Which of 8 crystals that contain tin has an effective hole mass of 1.738 mₑ, to within 0.060 mₑ? To answer this, the effective hole mass is calculated candidate by candidate with mBEEF, using VASP. Earlier calculations provide the band gap for every candidate, and these values are collected in the table below.

\begin{tabular}{lrr}
\hline
candidate & structure & band gap (eV) \\
\hline
GaAgSnS4 & I-4 & 1.85 \\
HfSnS4 & I-4 & 1.95 \\
NaGaSnS4 & I-4 & 2.95 \\
Sn4Se7S & R3m & 0.94 \\
Be2GeSnAs4 & I-4 & 1.08 \\
LiGaSnS4 & I-4 & 2.82 \\
Li4SnO4 & Cmcm & 3.36 \\
Cd2SiSnP4 & I-4 & 1.68 \\
\hline
\end{tabular}

In earlier results for crystals that contain tin, those with a larger band gap have mostly shown a larger effective hole mass too, and the selection of candidates relies on this.

As the first candidate we take NaGaSnS4. Its effective hole mass comes out at 0.996 mₑ. Since the result lies below the target, we turn to a crystal with a larger band gap, namely Li4SnO4 at 3.36 eV. It gives 1.740 mₑ. This lies within the tolerance around the target of 1.738 mₑ, so this crystal is the one sought, found after two runs.